### Selecting a crystal by maximum zone-centre phonon frequency without LO shift from crystals of space group I-42d

Of 9 crystals of space group I-42d, one is sought whose maximum zone-centre phonon frequency without LO shift comes to 817 cm⁻¹, within 20 cm⁻¹. Each candidate is calculated in turn with SevenNet-0 in SevenNet. Earlier calculations give the bulk modulus of each candidate:

\begin{tabular}{lr}
\hline
candidate & bulk modulus (GPa) \\
\hline
B2PN & 169.7 \\
MgGeN2 & 147.8 \\
Si2PbN4 & 151.4 \\
MnCdS2 & 53.5 \\
ZnBeS2 & 76.0 \\
MnCdSe2 & 52.6 \\
Al2GeSe & 48.2 \\
BeGeN2 & 196.8 \\
LiGaS2 & 38.7 \\
\hline
\end{tabular}

Earlier results for crystals of space group I-42d show that those with a higher bulk modulus mostly have a higher maximum zone-centre phonon frequency without LO shift. This guides the choice among the candidates.

1. The first candidate is MgGeN2, with a maximum zone-centre phonon frequency without LO shift of 700 cm⁻¹.
2. The result is too low. A crystal with a higher bulk modulus follows, B2PN at 169.7 GPa, and gives 904 cm⁻¹.
3. A straight line through the last two results puts the target at a bulk modulus of about 160.4 GPa. Of the crystals left, Si2PbN4 comes nearest (151.4 GPa) and gives 808 cm⁻¹.

Its result meets the target of 817 cm⁻¹ within the tolerance, and the search among the crystals ends.